Target: a maximum zone-centre phonon frequency without LO shift of 784.87 cm⁻¹, within 20.00 cm⁻¹, among 12 crystals that contain germanium. Each candidate is calculated in turn with SevenNet-0 in SevenNet.

Earlier calculations give the mean nearest-neighbour distance of each candidate, listed below.

| candidate | mean nearest-neighbour distance (Å) |
|---|---|
| GePb4C3 (Cm) | 2.1195 |
| Pd4Si3Ge (R3) | 2.4827 |
| CoNi3Si2Ge2 (P4mm) | 2.3611 |
| Ni3PdGe4 (Pm) | 2.4001 |
| PdPt3Si2Ge2 (Pm) | 2.4460 |
| Si4GeSnC4 (R3m) | 1.9704 |
| BaMnCoGe2 (Fdd2) | 2.5891 |
| WGe2SnO8 (P2/m) | 1.9506 |
| GeO2 (P4_2/mnm) | 1.9002 |
| HfGeO4 (Cmmm) | 1.9511 |
| Zr2GeO6 (P-3m1) | 2.0927 |
| PtWGe (P-62m) | 2.5477 |

For crystals that contain germanium, earlier results show that a larger mean nearest-neighbour distance mostly goes with a lower maximum zone-centre phonon frequency without LO shift, and the choice of candidates follows this.

PdPt3Si2Ge2 comes first and gives 344.96 cm⁻¹. This is too low, so a crystal with a smaller mean nearest-neighbour distance is next: Zr2GeO6, at 2.0927 Å. It gives 585.85 cm⁻¹. The result is too low. Next is WGe2SnO8, whose mean nearest-neighbour distance is smaller (1.9506 Å), giving 758.36 cm⁻¹. The value is below the target. A candidate with a smaller mean nearest-neighbour distance, GeO2 at 1.9002 Å, gives 775.74 cm⁻¹. With the target of 784.87 cm⁻¹ met within tolerance, this crystal ends the search. In total, four runs were made.